The aim here is to find the share of Se replaced by S at which Ge2Sn2TeSe3 (Pm) has a volume per atom of 26.4 Å³, give or take 0.1 Å³, using calculations with rev-vdW-DF2 in VASP. Any answer has to come from a short list, since runs are available at 0, 33.3, 66.7 and 100 % and nowhere in between.

The opening run is made at 100 % and returns 25.1 Å³. The search began at an extreme setting, and the result came out too low. That leaves settings on one side only. Trying 66.7 % next gives 25.9 Å³. If the last two results are joined by a straight line, the target lies at about 46 %. The nearest setting available, 33.3 %, gives 26.4 Å³. This falls within the tolerance of the target, and the search ends after three runs.

The table below lists every calculation described above, in the order in which it was carried out.

```json
[
  {"share replaced (%)": 100, "volume per atom (Å³)": 25.1},
  {"share replaced (%)": 66.7, "volume per atom (Å³)": 25.9},
  {"share replaced (%)": 33.3, "volume per atom (Å³)": 26.4}
]
```